We wanted to find the pressure at which ZnO (wurtzite) had a volume per atom of 10.745 Å³, give or take 0.020 Å³. For that we ran LDA in GPAW 26.7.0. Only the settings 0, 2, 4, 6 and 8 GPa are admissible for the calculations.

We started at 0 GPa and got 11.230 Å³. Since pressure lowers the volume per atom, and our value was too high, we went to 4 GPa next. It came out at 10.973 Å³. Joining the last two results with a straight line pointed to about 7.5 GPa for the target. The run at 8 GPa, the nearest available setting, gave 10.741 Å³. That landed within the tolerance, which ended the search.